Using HSE06@PBE in GPAW 26.7.0, the band gap was computed candidate by candidate to find, among 13 crystals of space group Cm, one at 1.793 eV within 0.200 eV. Structural relaxation had been performed beforehand with PBE.

The previously known mean atomic mass of the candidates is tabulated below.

```
candidate      mean atomic mass (u)
Y2SiGeO7                       35.5
MgPb4Te2Se3                   134.5
Al2Ga4Sb3P3                    65.9
Al2GaAs2P                      50.8
Li2TaNbO6                      38.4
GeSnSb4S8                      66.8
MgZnSi2O6                      24.2
Rb6AlTlO6                      60.0
Al2SbAs2P                      59.4
K8Ag2Au2BiSb3                  93.5
AlInO3                         38.0
Zn4CdTe2Se2S                   81.9
HfIn2SiO7                      49.8
```

Previous results on crystals of space group Cm showed the mean atomic mass and the band gap mostly moving in opposite directions, those with a higher mean atomic mass having a smaller band gap. This guided the search.

1. The search started with Al2Ga4Sb3P3 and obtained 0.717 eV.
2. The result fell short of the target, so a candidate with a lower mean atomic mass was calculated next. For HfIn2SiO7, with 49.8 u, the result was 4.213 eV.
3. The last two results, joined by a straight line, pointed to a mean atomic mass of about 60.9 u. Among those left, Rb6AlTlO6 was closest at 60.0 u, and it gave 2.821 eV.

The search terminated after three runs without identifying the wanted crystal. Its mean atomic mass was constrained by the results and the guiding rule to lie between 60.0 u and 65.9 u, yet the untried candidates all lay outside this range. The result closest to it was 2.821 eV, obtained for Rb6AlTlO6.